# Band gap of AlGa2N3 (P3m1) as a function of strain along [0001] under uniaxial stress

At which strain along [0001] under uniaxial stress does the band gap of AlGa2N3 (P3m1) reach 4.06 eV, within 0.01 eV? Calculations with PBE0@PBE in GPAW 26.7.0 answer this question. All calculations use structures relaxed beforehand with PBEsol. At present, runs can be set up at 0, +0.8, +1.6 and +2.4 % only.

The first run, at 0 %, gives 4.29 eV. A value that is too high, from a first run at an extreme setting, leaves settings on one side only. Next in line was +0.8 %, which gave 4.22 eV.

According to a straight line through the last two runs, about +2.63 % should meet the target. The run at +2.4 %, the closest setting, gives 4.06 eV. This lies within the tolerance, and the search ends here.